Sequential WC calculations in SIESTA are used to identify, among 9 films that contain tellurium, a crystal with an electron affinity of 3.727 eV within 0.020 eV. The calculations used structures relaxed at the r2SCAN level. Earlier calculations give the band gap of each candidate:

| candidate | crystal structure | film | band gap (eV) |
|---|---|---|---|
| MgHgTe2(11-20) | R3m | 6.9 Å | 1.556 |
| MgZn4Te5(11-20) | R3m | 6.5 Å | 1.852 |
| Sc2Ge2Te4Se(010) | Cm | 11.5 Å | 1.093 |
| Ge2TeSe(010) | Cm | 8.1 Å | 0.863 |
| SnPb2Te2Se(11-20) | P-3m1 | 8.9 Å | 0.768 |
| Zn5Te4Se(11-20) | R3m | 6.4 Å | 1.798 |
| Ge2Sb2Te5(010) | Cm | 12.0 Å | 0.538 |
| Cd6TeS5(100) | C2 | 18.9 Å | 1.203 |
| GeSn4Te4Se(11-20) | R3m | 6.5 Å | 0.636 |

For films that contain tellurium, a smaller electron affinity is mostly found together with a larger band gap, according to earlier results. Candidates are chosen accordingly.

1. The first calculation, for Sc2Ge2Te4Se(010), yields 3.809 eV.
2. This is above the target, so the next candidate has a larger band gap: Cd6TeS5(100), with a band gap of 1.203 eV. It gives 4.356 eV.
3. For Cd6TeS5(100), the deviation from the target increased against expectation. Band gap alone does not determine the outcome. Since the result is too high, the next candidate has a larger band gap. Zn5Te4Se(11-20), with 1.798 eV, gives 3.580 eV.
4. Linear estimate: band gap of about 1.685 eV. Among the remaining candidates, MgHgTe2(11-20) (1.556 eV) is nearest and yields 3.731 eV.

As this result lies within tolerance of the target value, this crystal is the one sought.